We wish to determine the pressure for which Ba2SrO3 (P-3m1) has a density of 5.735 g/cm³, allowing a tolerance of 0.010 g/cm³. Each trial is a calculation with PBE, carried out in VASP. The admissible settings for a run are 0, 1, 2, 3 and 4 GPa. No other values can be treated.

We begin at 1 GPa, which yields 5.592 g/cm³. Because pressure raises the density, a result that is too low tells us on which side of the current setting to look. The next run uses 2 GPa and yields 5.663 g/cm³.

Drawing a straight line through the two most recent points, we expect the target at roughly 3.0 GPa. The closest setting we can use is 3 GPa. It gives 5.731 g/cm³. This value is close enough to 5.735 g/cm³, and the search is complete after three runs.